I want to find, among 11 crystals that contain antimony, one with a volume per atom of 12.5 Å³ within 0.6 Å³. Each candidate is calculated separately with PBEsol in VASP.

For every candidate the mean atomic mass is known beforehand:

```
candidate    structure  mean atomic mass (u)
Nb2SbAsO8           P1                 42.54
Al3GaBi2SbP         Cm                 90.17
Mg3SbP            Pmm2                 45.13
In3SbAs2        Cmc2_1                102.68
Ga2In2SbAs3       Pmm2                 89.45
LiSbSO             R3m                 44.19
CdSb              Pbca                117.09
Ga5SbAs2N4        P3m1                 56.35
Ga2In3Sb4As       Imm2                104.59
Ag2Sb2TeSe3     I4/mmm                102.97
In4Sb2PN          Pmm2                 93.47
```

In earlier results for crystals that contain antimony, the volume per atom is mostly larger when the mean atomic mass is higher. This tells me which candidate to try. First I calculate Mg3SbP: 25.0 Å³. To bring the value down I need a lower mean atomic mass, so I calculate Nb2SbAsO8 (42.54 u) and find 12.9 Å³. This crystal meets the requirement, and the search ends.